Worked example: which of the point defects in crystals that contain nitrogen has the wanted substitution energy

Problem: which of 9 point defects in crystals that contain nitrogen has a substitution energy of 1.082 eV, within 0.200 eV? We calculate the substitution energy one candidate at a time, with PBEsol in Quantum ESPRESSO.

The table lists the change in volume per atom of each candidate. These values come from earlier calculations.

| candidate | crystal structure | defect | change in volume (%) |
|---|---|---|---|
| Zr3HfN4 | Pm-3m | O-doped, cell of 32 atoms | 0.116 |
| ZrHf5N6 | P2/m | As-doped, cell of 24 atoms | 5.606 |
| TaN | WC type | C-doped, cell of 36 atoms | 0.306 |
| HfN | rock salt | P-doped, cell of 32 atoms | 3.342 |
| AlN | rock salt | O-doped, cell of 32 atoms | 2.013 |
| Si2GeN4 | Cc | C-doped, cell of 28 atoms | 1.166 |
| Ti2CN | P4/mmm | Se-doped, cell of 32 atoms | 4.548 |
| TaNbN2 | Pmm2 | Se-doped, cell of 24 atoms | 5.233 |
| GaAlN2 | P-4m2 | O-doped, cell of 32 atoms | 0.886 |

For point defects in crystals that contain nitrogen, earlier results link the change in volume per atom to the substitution energy. A larger change in volume per atom mostly comes with a higher substitution energy. The search follows this trend.

1. We start with O-doped Zr3HfN4. The calculation gives −1.387 eV.
2. This is too low. So we choose a crystal with a larger change in volume per atom: O-doped AlN, with 2.013 %. It gives 1.029 eV.

That is close enough to 1.082 eV. This crystal is our answer.